This page records a search for the strain along [110] under uniaxial stress that brings the density of Sr2TiO4 (I4/mmm) to 4.95 g/cm³ (tolerance 0.01 g/cm³), using PBEsol as implemented in VASP. Only the following settings can be computed: 0, +1.5, +3 and +4.5 %.

The search begins at 0 %, where the result is 5.07 g/cm³. The result up to this point is too high. Given that stretching a crystal usually lowers its density, the setting +3 % is taken next, and it gives 4.99 g/cm³. From a linear estimate based on the last two runs, about +4.5 % is expected to give the target. The calculation is therefore run at +4.5 % and returns 4.95 g/cm³. This value meets the target within the tolerance, and the search is therefore complete.